## Tuning the lattice parameter a of FeCo (CsCl type) by share of Co replaced by Sc

The aim is to find the share of Co replaced by Sc at which FeCo (CsCl type) has a lattice parameter a of 2.88 Å to within 0.01 Å. Each run is an r2SCAN calculation in the unnamed code. Calculations are available only at 0, 3.7, 6.25 and 12.5 %.

At 0 %, the first calculation yields 2.84 Å. At the end of the range, the first run fell short of the target. That leaves the settings on one side only. With 3.7 %, the result is 2.85 Å. A straight line through the two latest results crosses the target at roughly 14.8 %. With 12.5 % as the nearest available setting, the run gives 2.88 Å. This is within the tolerance, so the search ends after three runs.

For reference, the full sequence of runs is tabulated below.

```
share replaced (%)  a (Å)
0                    2.84
3.7                  2.85
12.5                 2.88
```